Finding a crystal with a chosen elastic constant C11 among crystals that contain chlorine

We look for an elastic constant C11 of 26.5 GPa, within 4.0 GPa, among 10 crystals that contain chlorine. The candidates are calculated one after the other with PBE+D3(BJ), run in VASP 6.6.1.

We start from values found in earlier calculations. The following table gives the volume per atom for each candidate.

```
candidate         volume per atom (Å³)
Zn2PCl (P3m1)                     22.1
ZnCl2 (P4_2/nmc)                  24.1
SnPbCl6 (R3)                      29.4
Hf2BrN2Cl (R3m)                   17.5
TaPbPCl (P3m1)                    22.5
Cu2ICl (P4mm)                     21.6
CsCl (CsCl type)                  35.3
Sb2I3Cl3 (P31m)                   35.2
HgICl (P-4m2)                     34.0
BiClO (P4/nmm)                    18.6
```

We can make use of earlier results for crystals that contain chlorine. In those, the volume per atom and the elastic constant C11 mostly move in opposite directions, so a larger volume per atom points to a lower elastic constant C11. First in line is ZnCl2. The calculated elastic constant C11 is 57.1 GPa. The value is above the target. We therefore choose SnPbCl6, which has a larger volume per atom of 29.4 Å³, and obtain 23.0 GPa. That is close enough to 26.5 GPa, and the search ends with this crystal.